This section describes a search for the strain along [001] under uniaxial stress that brings the maximum atomic spin moment of LaMnGe (P4/nmm) to 1.392 μB, within a tolerance of 0.010 μB. All runs used LDA in the unnamed plane-wave code. Only the settings -2, -1, 0, +1 and +2 % are accessible in these calculations.

Starting at +2 %, we obtain 1.629 μB. Because the first run was made at an extreme setting and its value came out too high, the search can move in one direction only. With +1 %, the result is 1.570 μB. The linear estimate based on the last two runs is about -2.0 %. At -2 %, the nearest setting available, the result is 1.387 μB. This is within the tolerance, so the search is complete.

Each run mentioned in the text appears in the table below, arranged in the order of calculation.

| strain (%) | max. spin moment of an atom (μB) |
|---|---|
| 2 | 1.629 |
| 1 | 1.570 |
| -2 | 1.387 |